The search covers 9 crystals that contain niobium, and ends when a candidate with a density of 6.14 g/cm³, within 0.20 g/cm³, is found. Each PET-OMAD-S calculation is done in UPET.

The table below gives the known mean atomic mass of every candidate.

```
candidate,structure,mean atomic mass (u)
Zr2Hf2NbN5,I4/mmm,70.2
Zr2NbC3,Immm,51.9
Ta2Nb2Si3Ge,Pm,88.1
Rb2NbSbO6,Fm-3m,48.2
NbIrSi,Pnma,104.4
ScNbPb2O6,P4/mmm,64.8
LuNbO4,P2/c,55.3
NbPd3,I4/mmm,103.0
Ti3Nb3Al2C4,P-3m1,43.7
```

For crystals that contain niobium, previous results suggest that the density is mostly higher when the mean atomic mass is higher, and the candidates are chosen with this in mind. First, NbIrSi is calculated: 11.84 g/cm³. This is too high, so a crystal with a lower mean atomic mass is tried next: Ti3Nb3Al2C4, whose mean atomic mass is 43.7 u. It gives 5.65 g/cm³. On a linear estimate, the target corresponds to a mean atomic mass near 48.5 u. Among the remaining crystals Rb2NbSbO6 is closest, at 48.2 u, and its result is 6.12 g/cm³. This is the crystal being sought, so the search ends here.